Which biaxial strain in the (0001) plane gives Te (P3_121) a mean nearest-neighbour distance of 2.8332 Å, within 0.0010 Å? This is determined with r2SCAN in the unnamed code. Calculations can be run at -2, -1, 0, +1 and +2 % only.

Starting at 0 % gives 2.8268 Å. This is too low, and one run does not show which way to go. A second run at +2 % gives 2.8153 Å. By a straight line through the last two runs, the target lies near -1.1 %. At -1 %, the nearest available setting, the result is 2.8331 Å. This is within the tolerance. The search is complete after three runs.